For CoCuPt (P3m1), we search for the biaxial strain in the (0001) plane that brings the volume per atom to 13.8 Å³, within 0.1 Å³. Each run uses PET-OMat-S in UPET. Only the settings 0, +1.5, +3 and +4.5 % are available for a run, and the search stays within them.

At 0 %, the first calculation yields 13.1 Å³. So far the value is too low. We know that stretching a crystal usually gives it more volume. This points to +1.5 % as the next setting, and it yields 13.4 Å³. The last two runs, joined by a straight line, point to about +3.5 %. At +3 %, the nearest available setting, we find 13.6 Å³. From a straight line through the last two points, the target lies at about +4.5 %. The nearest setting, +4.5 %, gives 13.8 Å³. This meets the target of 13.8 Å³ within the tolerance, after four runs in total.

All runs from the steps above appear in the table below, in the sequence in which they take place.

| strain (%) | volume per atom (Å³) |
|---|---|
| 0 | 13.1 |
| 1.5 | 13.4 |
| 3 | 13.6 |
| 4.5 | 13.8 |